### Matching a desired band gap within crystals of space group R3m that contain sulfur

Using GPAW 26.7.0 at the LDA level, we calculate the band gap of 16 crystals of space group R3m that contain sulfur one at a time until a value of 0.43 eV, within 0.09 eV, is found. The geometries used here were obtained from earlier relaxations with r2SCAN. For each candidate, the mean atomic mass is available in advance and is shown below.

```
candidate  mean atomic mass (u)
ZnHgS2                       83
CdHgS2                       94
Zn2SeS                       60
InCdSbS                      95
MgZnSeS                      50
Mg3CdSeS3                    45
Hg2TeS                      140
Sn4SeSO6                     57
ZnAlAsS                      50
AlHgSbS                      95
Zn3BeSeS3                    48
InCdPS                       73
BeCd3SeS3                    65
ZnCdSeS                      72
ZnHgSeS                      94
MnAlSbS                      59
```

Among crystals of space group R3m that contain sulfur, previous calculations show that a higher mean atomic mass generally accompanies a smaller band gap. The selection is informed by this correlation. The initial calculation, for BeCd3SeS3, returns a band gap of 1.29 eV. As this exceeds the target, a crystal with a higher mean atomic mass is chosen next: CdHgS2, with 94 u, which gives 0.00 eV. A linear estimate based on the two latest results gives a mean atomic mass of about 84 u. The closest remaining crystal, ZnHgS2 (83 u), yields 0.23 eV. The last two results, joined by a straight line, point to a mean atomic mass of about 73 u. Among the candidates left, InCdPS is nearest, with 73 u, and gives 0.46 eV. Agreement with 0.43 eV is achieved within the tolerance, identifying this crystal as the one sought.